For BiBrO (P4/nmm), the share of Bi replaced by Sb is sought at which the lattice parameter a equals 3.85 Å to within 0.01 Å. The runs use LDA in SIESTA 5.4.2. Calculations can be done at 0, 25, 50, 75 and 100 % and at no other setting.

At 0 %, the first run gives 3.94 Å. A value that is too high at the outermost setting leaves a single direction open. The search therefore continues with 25 % and obtains 3.91 Å.

The last two runs, joined by a straight line, point to about 75 %. At 75 %, the nearest setting available, the result is 3.85 Å. This agrees with 3.85 Å to within the tolerance, and the search is complete.